Search among crystals of four elements for a given formation energy

Which of 15 crystals of four elements has a formation energy of -0.60 eV/atom, within 0.10 eV/atom? We calculate the formation energy for one candidate at a time with PBEsol in SIESTA.

The following table gives the known volume per atom of the candidates. All values are from earlier calculations.

\begin{tabular}{lr}
\hline
candidate & volume per atom (Å³) \\
\hline
Y2ScAlO6 (R-3) & 11.3 \\
Zr3HfCr2N6 (P-3m1) & 11.0 \\
Ca2NbFeO6 (P4/mmm) & 11.7 \\
In2BAsP2 (I-4m2) & 21.3 \\
YMg2SbC (P4/mmm) & 19.4 \\
CdPb2TeSe2 (Immm) & 28.2 \\
ZrHf2TiSi4 (Pm) & 16.4 \\
GaAgSO (P3m1) & 16.5 \\
TaSi3Ge3C (Cm) & 18.7 \\
Zr4HfC2N3 (R-3m) & 12.2 \\
NaScTeS (R3m) & 23.7 \\
MgZnCd2O4 (Cmc2\_1) & 14.0 \\
AlGaInAs3 (C222\_1) & 24.8 \\
CsRbSb2O6 (Fm-3m) & 14.2 \\
GaIn3Sb3N (Amm2) & 28.0 \\
\hline
\end{tabular}

Among crystals of four elements, a larger volume per atom mostly goes with a higher formation energy. Earlier results show this, and the search uses it.

The first candidate is CsRbSb2O6. Its formation energy comes out as -1.43 eV/atom. Too low. We pick a candidate with a larger volume per atom, TaSi3Ge3C (18.7 Å³). The result is 0.37 eV/atom. A straight line through the last two results points to a volume per atom of about 16.3 Å³. So ZrHf2TiSi4, with 16.4 Å³, is next. This gives -0.92 eV/atom. A straight line through the last two results puts the target at a volume per atom of about 17.0 Å³. Among those left, GaAgSO comes nearest (16.5 Å³). It gives -0.58 eV/atom. This is the one that was looked for. The search stops after four runs.